### Matching a set ionisation energy within a group of films with (11-20) faces that contain antimony

The task is to find a crystal among 10 films with (11-20) faces that contain antimony whose ionisation energy is 3.349 eV. A deviation of 0.010 eV is allowed. We calculate one candidate after another with PBE+D3 in CP2K. Structure relaxation was done separately, with PBE.

Earlier calculations give the band gap of every candidate. These values are listed below.

```
candidate          crystal structure   film  band gap (eV)
Na3Li3Sb2(11-20)                P3m1  7.6 Å            0.7
CdSnSbP(11-20)                   R3m  8.7 Å            0.5
GaInSbP(11-20)                   R3m  8.6 Å            0.9
Ga4SbAsP2(11-20)                 R3m  8.1 Å            1.1
InAlSb2(11-20)                   R3m  9.1 Å            0.9
In3Sb2P(11-20)                  P3m1  4.5 Å            1.3
Ga5SbAs2P2(11-20)                R3m  8.1 Å            1.0
Ga2SbP(11-20)                   P3m1  4.1 Å            1.6
GaInSb2(11-20)                  P3m1  9.1 Å            0.9
Al2GaSb3(11-20)                 P3m1  8.8 Å            0.8
```

Among films with (11-20) faces that contain antimony, a larger band gap mostly goes with a higher ionisation energy. This is known from earlier results. It guides the choice of candidates.

The first candidate is GaInSbP(11-20). Its ionisation energy comes out as 4.823 eV.

The last result is too high. We therefore try Na3Li3Sb2(11-20), whose band gap of 0.7 eV is smaller. This gives 3.350 eV.

The tolerance is met. We have found the crystal we were looking for.